Calculations with LDA in GPAW 26.7.0 were used to find which of 12 crystals of space group I-4 has a minimum direct gap of 2.0 eV, within 0.1 eV. We calculated one candidate at a time. The crystal structures had been relaxed beforehand with a different method, r2SCAN. The following table lists the mean atomic mass, which is known for every candidate.

| candidate | mean atomic mass (u) |
|---|---|
| SiSnPb2As4 | 107.6 |
| SiGeSn2O8 | 38.8 |
| InPS4 | 45.7 |
| AlTlCdTe4 | 122.0 |
| ScAlCdTe4 | 99.2 |
| InAsS4 | 53.0 |
| Al4SeC2S | 30.4 |
| AlInCdTe4 | 109.2 |
| ZrGe5Pb4 | 128.3 |
| TiZnCuAgS4 | 51.6 |
| GaAsS4 | 45.5 |
| AlGaCdTe4 | 102.8 |

In earlier results for crystals of space group I-4, crystals whose mean atomic mass is higher mostly have a smaller minimum direct gap. We rely on this trend when selecting candidates. The first calculation, for AlGaCdTe4, gave 1.4 eV. To raise the result, the next candidate needed a lower mean atomic mass. InAsS4, with 53.0 u, gave 2.1 eV. It is therefore the crystal that was looked for. The search required two runs.